At what biaxial strain in the (0001) plane does the volume per atom of Mg4TeSeS2 (P3m1) come to 25.634 Å³, within 0.070 Å³? To answer this, we carried out PET-OMat-S calculations with UPET. The setting can take only the values -4.5, -3, -1.5 and 0 %, and no other values were available for the calculations.

At 0 %, the first calculation yields 26.631 Å³.

At this point the value is too high. It is known that stretching a crystal usually gives it more volume. Following this, we chose -1.5 %, which gives 26.151 Å³.

A straight line through the last two runs reaches the target at about -3.1 %. The nearest available setting is -3 %, which gives 25.662 Å³.

The result falls within the tolerance, which completes the search after three runs.